The question was which strain along [1-100] under uniaxial stress gave SrPtAs (P6_3/mmc) a volume per atom of 24.146 Å³, within 0.008 Å³. It was answered with calculations using PET-OMat-S in UPET. The workflow allowed runs at -3.6, -2.4, -1.2 and 0 % and at no other settings.

The first run, at 0 %, gave 24.204 Å³.

Because stretching a crystal usually gives it more volume, a result that was too high indicated which side to search next. The workflow ran -1.2 % and obtained 24.143 Å³.

With the result within the tolerance around the target of 24.146 Å³, the search was complete after two runs.